We look for the pressure that brings the lattice parameter c of TiNbC2 (P4/mmm) to 4.4091 Å, to within 0.0010 Å, with PBE calculations run in VASP 6.6.1. The available settings are 0, 1.5, 3 and 4.5 GPa, and no others.

We start at 3 GPa and obtain 4.3938 Å.

The value so far is too low. Since pressure usually shortens the lattice parameters, the next setting is 1.5 GPa, which gives 4.4014 Å.

A linear estimate based on the last two runs gives about 0.0 GPa. The closest setting available is 0 GPa, with 4.4093 Å.

That meets the target 4.4091 Å within the tolerance. Search complete after three runs.